Question: at which biaxial strain in the (0001) plane does the maximum zone-centre phonon frequency without LO shift of NiS (NiAs type) come to 283.1 cm⁻¹, within 0.6 cm⁻¹? I answer it with PBEsol calculations in VASP 6.6.1. My choice is limited to -1, 0, +1 and +2 %.

I begin with 0 % and get 291.2 cm⁻¹. That is above the target. I cannot yet tell the direction, so I run -1 % as well. Result: 294.5 cm⁻¹. The last two points, joined by a straight line, put the target near +2.5 %. Closest available: +2 %. It gives 283.0 cm⁻¹. This is close enough to 283.1 cm⁻¹. The search ends after three runs.